A crystal with a target work function among films that contain oxygen

Here the goal is a work function of 5.197 eV, to within 0.080 eV, among 11 films that contain oxygen. I did the calculations one by one with PBEsol in Quantum ESPRESSO 7.5.

Earlier calculations give the mean nearest-neighbour distance of each candidate, listed in the table below.

\begin{tabular}{lrrr}
\hline
candidate & crystal structure & film & mean nearest-neighbour distance (Å) \\
\hline
TiVO4(100) & Cmmm & 6.4 Å & 1.8177 \\
TaCrO4(010) & Cmmm & 9.8 Å & 1.9368 \\
Ir3Ru3Se2O10(010) & – & 10 Å, Se at the surface & 1.9801 \\
Mg5Zn3Cu2O10(001) & – & 11 Å, Cu at the surface & 2.1012 \\
VGeO4(100) & Cmmm & 12.7 Å & 1.8278 \\
Mg3Zn2O5(100) & C2/m & 12.9 Å & 2.0097 \\
Li2FeCoO4(010) & C2/m & 4.2 Å & 1.8684 \\
HfVO4(100) & P-42\_1m & 9.3 Å & 1.8788 \\
SrRuO3(001) & Pnma & 5.5 Å & 2.0191 \\
TiO(010) & C2/m & 8.3 Å & 2.0004 \\
NiO2(110) & I4/m & 6.7 Å & 1.8350 \\
\hline
\end{tabular}

For films that contain oxygen, earlier results show that those with a larger mean nearest-neighbour distance mostly have a smaller work function, so I used that to guide the choice.

For Mg5Zn3Cu2O10(001), my first candidate, the work function is 4.759 eV. To bring the value up, SrRuO3(001) is chosen for its smaller mean nearest-neighbour distance (2.0191 Å). Result: 4.281 eV. That result for SrRuO3(001) goes against the trend, so the mean nearest-neighbour distance alone doesn't decide it. I continued from this point. To bring the value up, TaCrO4(010) is chosen for its smaller mean nearest-neighbour distance (1.9368 Å). Result: 5.366 eV. Linearly, the last two results point to a mean nearest-neighbour distance of about 1.9496 Å. The nearest remaining crystal is Ir3Ru3Se2O10(010) with 1.9801 Å. It comes out at 5.152 eV. So this is the crystal I was looking for.